# Finding a target longitudinal speed of sound among crystals of space group C2/m

Using VASP with PBEsol, candidates from 12 crystals of space group C2/m are calculated one by one until one has a longitudinal speed of sound of 6.034 km/s within 0.200 km/s.

Already known for every candidate is its mean atomic mass, given here.

```json
[
  {"candidate": "Sc2Al2InN5", "mean atomic mass (u)": 33},
  {"candidate": "Mg3Bi2", "mean atomic mass (u)": 98},
  {"candidate": "NbMoSi4", "mean atomic mass (u)": 50},
  {"candidate": "ScAlO3", "mean atomic mass (u)": 24},
  {"candidate": "MgH4Cl2O2", "mean atomic mass (u)": 15},
  {"candidate": "Zn2GeSnO6", "mean atomic mass (u)": 42},
  {"candidate": "InCu7O4", "mean atomic mass (u)": 52},
  {"candidate": "MgCd2C3N6", "mean atomic mass (u)": 31},
  {"candidate": "TaP2", "mean atomic mass (u)": 81},
  {"candidate": "Mg3Sb2", "mean atomic mass (u)": 63},
  {"candidate": "Mg3As2", "mean atomic mass (u)": 45},
  {"candidate": "Sr6Si2SO", "mean atomic mass (u)": 63}
]
```

The choice is guided by earlier results for crystals of space group C2/m: where the mean atomic mass is higher, the longitudinal speed of sound is mostly lower.

First up: Mg3Sb2, with a longitudinal speed of sound of 4.175 km/s. That is too low, so a crystal with a lower mean atomic mass is next: Mg3As2, whose mean atomic mass is 45 u. It gives 5.089 km/s. From the last two results, a straight line points to a mean atomic mass near 26 u. Running ScAlO3, at 24 u, gives 8.675 km/s. Linear estimate: a mean atomic mass near 39 u. The closest remaining candidate is Zn2GeSnO6 at 42 u, which yields 6.030 km/s. With a result matching 6.034 km/s, this crystal is the one looked for. It took four runs.